Among 12 cadmium vacancies, one with a defect formation energy of 3.5 eV, within 0.1 eV, is sought. Each candidate gets its own PBEsol calculation in the unnamed code.

Each candidate and its outward shift of the neighbours, computed earlier:

```
candidate     crystal structure                                                                  defect  mean outward shift of neighbours (Å)
Cd2Sn2Sb3P                   C2                                            Cd vacancy, cell of 31 atoms                                 -0.41
MgCdTe2                    P3m1                                            Cd vacancy, cell of 35 atoms                                 -0.25
Cd5HgS6                    P3m1                              Cd vacancy (site 4 of 5), cell of 35 atoms                                 -0.13
MgZnCd2Te3Se                 P1                              Cd vacancy (site 1 of 2), cell of 31 atoms                                 -0.21
ZnCd3S4                   P-43m                                            Cd vacancy, cell of 31 atoms                                 -0.13
Zn2Cd2HgS5                  R3m                              Cd vacancy (site 2 of 2), cell of 29 atoms                                 -0.18
CdTe                   wurtzite                                            Cd vacancy, cell of 35 atoms                                 -0.27
CdGeAs2                   I-42d                                            Cd vacancy, cell of 31 atoms                                 -0.35
Zn3Cd4SeS6                  R3m                              Cd vacancy (site 1 of 4), cell of 41 atoms                                 -0.22
Cd6Se5S                      R3                              Cd vacancy (site 4 of 4), cell of 23 atoms                                 -0.14
MgZn2CdS4                  P3m1  Cd vacancy, +1.5% biaxial strain in the (0001) plane, cell of 31 atoms                                 -0.13
Zn2Cd5Se6S                  R3m                              Cd vacancy (site 5 of 5), cell of 41 atoms                                 -0.27
```

For cadmium vacancies, earlier calculations found a higher defect formation energy mostly where the outward shift of the neighbours is larger. The next candidate is picked on that basis. Starting with the Cd vacancy in Cd2Sn2Sb3P: 1.5 eV. That is below the target, so the next candidate should have a larger outward shift of the neighbours: the Cd vacancy in MgZnCd2Te3Se, whose outward shift of the neighbours is -0.21 Å. It gives 2.7 eV. Since the value is too low, the Cd vacancy in Cd5HgS6 is tried next for its larger outward shift of the neighbours of -0.13 Å. It gives 3.9 eV. That is too high, so the next candidate should have a smaller outward shift of the neighbours: the Cd vacancy in Zn2Cd2HgS5, with -0.18 Å, which gives 3.5 eV. The search ends here, with this crystal as the answer.